One candidate at a time, LAK calculations in VASP are used to find which of 10 crystals that contain antimony reaches a minimum direct gap of 1.72 eV, to within 0.06 eV. Geometries: relaxed earlier with LDA. Already available for all candidates is the mean atomic mass:

```
candidate           mean atomic mass (u)
Al2InSb2As (I-4m2)                 81.20
IrSbS (Pmn2_1)                    115.35
Ga7InSb8 (P3m1)                    98.56
Ta2VSbO10 (Pm)                     49.61
Li3Sb (P6_3/mmc)                   35.65
AlGa3Sb4 (R3m)                     90.40
K3Sb (Fm-3m)                       59.76
Al3In3Sb5P (P3m1)                  88.77
LiLaSb2O7 (I-4m2)                  45.58
GaAlSb2 (P3m1)                     85.06
```

The selection was guided by earlier results for crystals that contain antimony, according to which those with a higher mean atomic mass mostly have a smaller minimum direct gap. First run, Al3In3Sb5P: minimum direct gap 0.17 eV. Below target, hence a candidate with a lower mean atomic mass: Li3Sb (mean atomic mass 35.65 u) gives 2.50 eV. From a straight line through the latest two points, a mean atomic mass of about 53.43 u is expected. Ta2VSbO10 (49.61 u) is calculated next: 1.69 eV. This crystal is the one sought, and the search ends here.